## Finding the share of Cl replaced by Br at which NaCl (rock salt) reaches a target density

At which share of Cl replaced by Br does the density of NaCl (rock salt) reach 2.148 g/cm³, within 0.050 g/cm³? This question is answered by calculations with PBE in VASP 6.6.1. Each run must use one of the following settings: 0, 25, 50, 75 and 100 %.

The first run, at 25 %, gives 2.396 g/cm³. Too high so far. To find out which way the value moves, we try 50 % and obtain 2.656 g/cm³. The last two runs suggest, by a linear estimate, a setting of about 1 %. The closest one available is 0 %, and it yields 2.114 g/cm³. This agrees with the target of 2.148 g/cm³ within the tolerance, which concludes the search after three runs.

The following table records each of the preceding runs, arranged in the order in which they were made.

\begin{tabular}{lr}
\hline
share replaced (\%) & density (g/cm³) \\
\hline
25 & 2.396 \\
50 & 2.656 \\
0 & 2.114 \\
\hline
\end{tabular}